A prescribed uniaxial stress for Ge (diamond) and the strain along [111] under uniaxial stress required to reach it

The following question is considered: at which strain along [111] under uniaxial stress is a uniaxial stress of 3.7 GPa obtained for Ge (diamond), within 0.4 GPa? It is answered by calculations with Tersoff in LAMMPS 22 Jul 2025. The settings open to calculation are restricted to -2.4, -1.2, +1.2 and +2.4 %.

A value of -3.8 GPa results from the first run, at -2.4 %. Because the current result is too low and more stretching needs more tensile stress, the search proceeds to -1.2 %. The value found there is -1.9 GPa. If the last two runs are joined by a straight line, the target is reached at about +2.3 %. The nearest setting that can be used is +2.4 %, where the value is 3.6 GPa. The tolerance is thereby met, and no further runs are needed.